### Setting the density of Zn2PBr (P3m1) by share of Br replaced by Cl

The task is to determine the share of Br replaced by Cl that brings the density of Zn2PBr (P3m1) to 4.10 g/cm³ within 0.03 g/cm³. All runs use PET-OMat-S+D3(BJ) in UPET. The accessible settings are limited to 0, 33.3, 66.7 and 100 %.

The first run, at 66.7 %, gives 3.89 g/cm³. Since the result falls short of the target and a single point gives no direction, a probe at 33.3 % follows. It returns 4.09 g/cm³. 4.09 g/cm³ at 33.3 % is within tolerance. The search is complete.